For Sc2TiGeO6 (R3), a minimum direct gap of 1.742 eV is wanted, within 0.005 eV. The biaxial strain in the (0001) plane that gives it is found from LDA calculations in VASP. No settings other than -1, 0, +1 and +2 % can be used for the runs.

At 0 %, a first value of 1.701 eV is obtained.

The value is too low. Which way to go cannot be told from one run. A second run at +1 % gives 1.744 eV.

With this, the tolerance is met after two runs. No further runs are made.